For Zn8SeS7 (P3m1), the pressure is adjusted until the calculated lattice parameter a lies within 0.0100 Å of 3.6359 Å. All runs use PBEsol in VASP 6.6.1. The set of permitted settings is restricted to 0, 5, 10, 15 and 20 GPa.

At 5 GPa the calculation yields 3.7390 Å. The current result is too high, and pressure usually shortens the lattice parameters. The search therefore moves to 10 GPa. Result: 3.6812 Å. A straight line through the two most recent runs puts the target at roughly 13.9 GPa. The next run uses 15 GPa, the closest possible setting, and yields 3.6327 Å. With this result the target of 3.6359 Å is reached within the tolerance, and the search stops.